# Control of the lattice parameter c of YAlO3 (R32) by way of the pressure

At which pressure does the lattice parameter c of YAlO3 (R32) reach 13.82 Å, within 0.02 Å? Calculations with PBE in SIESTA are used to find out. Runs can be performed at 0, 2, 4, 6 and 8 GPa and at no other settings.

The first run, at 0 GPa, gives 13.90 Å.

It is established that pressure usually shortens the lattice parameters. With the value so far too high, the search continues at 2 GPa. The result is 13.82 Å. This is within the tolerance, and the search ends.